**Screening crystals that contain silicon by elastic constant C12**

The aim is a crystal with an elastic constant C12 of 226.52 GPa, within 8.00 GPa, chosen from 10 crystals that contain silicon. Candidates are calculated one by one with PET-OMAD-S in UPET 0.3.1. I start from the formation energy of the candidates, which is known from earlier calculations:

```
candidate    structure  formation energy (eV/atom)
ZrTi2Ta2Si5        R3m                     -0.4057
Si7GeC8           P3m1                     -0.1830
WSiN2             P3m1                     -0.6986
Si3Ge3Sn2          R3m                      0.0949
Tl2PdSi2         P-3m1                      0.1483
Pd2Si         P6_3/mmc                     -0.6053
HgSiN2             R3m                      0.0617
SiGe2Sn          P-4m2                      0.0612
SiAs2             Pa-3                     -0.0139
TaSi7C8           P3m1                     -0.1708
```

For crystals that contain silicon, I know from earlier results that the elastic constant C12 mostly falls as the formation energy rises. Where I need a lower elastic constant C12, I pick a candidate whose formation energy is higher.

For ZrTi2Ta2Si5, the first candidate, I find 82.20 GPa. The result is too low. The next candidate should have a lower formation energy, so I take WSiN2, with -0.6986 eV/atom, and obtain 226.65 GPa. The result lies within the tolerance of the target, which makes this the crystal I wanted.